Biaxial strain in the (010) plane as a control parameter for the effective hole mass of W3MoSe8 (Pmm2)

The target is an effective hole mass of 0.911 mₑ for W3MoSe8 (Pmm2), with an accepted deviation of 0.009 mₑ. The required biaxial strain in the (010) plane is found from a series of PBE+D3(BJ) calculations in VASP. Runs are possible at the following settings only: -1.5, -0.75, 0, +0.75 and +1.5 %.

The initial setting is 0 %, for which the calculation gives 0.846 mₑ. This value is below the target. Since the direction of the required change cannot be inferred from a single run, a second run is made at +1.5 %, which gives 0.781 mₑ.

The last two runs are joined by a straight line, which meets the target at roughly -1.50 %. A run at -1.5 %, the nearest available setting, yields 0.967 mₑ. From a linear estimate based on the last two results, the target is expected near -0.60 %. The closest setting that can be used is -0.75 %, where 0.909 mₑ is obtained. The search therefore ends, the target of 0.911 mₑ having been reached within the tolerance after four runs.